**Which pressure gives Ta5NbN6 (R3) the right density**

At which pressure does Ta5NbN6 (R3) reach a density of 11.690 g/cm³, within 0.030 g/cm³? We answer that by running PBEsol calculations in VASP. We can only run it at 0, 3, 6, 9 and 12 GPa, so those are the settings to pick from.

Our first run is at 6 GPa, and it comes out at 11.951 g/cm³. The value so far is too high, and we know that pressure raises the density. That points us to 3 GPa, which gives 11.816 g/cm³. From a straight line through the last two runs, the target should be around 0.2 GPa. We run at 0 GPa, the nearest available setting, and get 11.679 g/cm³. This result meets the target within the tolerance, and with three runs made, we're finished.